# Biaxial strain in the (010) plane as a control on the band gap of Si3Ge3N8 (Pm)

This search targets a band gap of 2.89 eV, within 0.03 eV, for Si3Ge3N8 (Pm). The variable is the biaxial strain in the (010) plane, and PBEsol calculations in GPAW supply each value. Only the settings -2, -1, 0, +1 and +2 % enter the calculations, so the answer must come from among them.

At −2 %, the first calculation yields 3.45 eV. With the first run at the edge of the range and its value too high, every remaining candidate lies on one side. The search turns to −1 % and obtains 3.41 eV. Still short of the target after a step in the right direction, the search proceeds to 0 % and finds 3.30 eV. A further step in the same direction, to +2 %, follows and gives 2.88 eV. The value now falls within the tolerance, which ends the search after four runs. Between the runs, an interpolation places the exact value of 2.89 eV at about +1.95 %.